The question addressed here is what pressure gives MnNi6Pt (P4/mmm) a maximum atomic spin moment of 3.06 μB, within 0.02 μB. It is answered by a sequence of PBE calculations in SIESTA. Calculations are available only at the following settings: 0, 5, 10 and 20 GPa.

The first run, at 0 GPa, gives 3.25 μB. At the extreme setting used first, the value was too high. This leaves only the settings on one side to be tried. The run at 5 GPa gives 3.16 μB. Linear estimation from the two latest results suggests a setting of about 10.6 GPa. The nearest one available, 10 GPa, returns 3.07 μB. This is close enough to the target of 3.06 μB to satisfy the tolerance. The search therefore ends, having required three runs.